**Which strain along [001] under uniaxial stress gives PbTiO3 (P4mm) the right volume per atom**

So, for PbTiO3 (P4mm): which strain along [001] under uniaxial stress brings its volume per atom to 14.157 Å³, to within 0.010 Å³? We'll work it out with PBE, using VASP. Keep in mind that the choices are -0.8, 0, +0.8 and +1.6 %. We can't do a run at any other setting.

First try: 0 %, which gives 14.053 Å³. So far the result is too low. The physics helps here: stretching a crystal usually gives it more volume. Following that, we pick +1.6 %, which comes out at 14.196 Å³. If you draw a straight line through the last two points, it reaches the target near +1.16 %. So we go to +0.8 %, the closest available, and get 14.124 Å³. So the search ends without a match. The settings +0.8 % and +1.6 % sit next to each other and bracket 14.157 Å³, yet both miss the tolerance. The best we have is +0.8 % with 14.124 Å³, and interpolating linearly puts the target at roughly +1.17 %.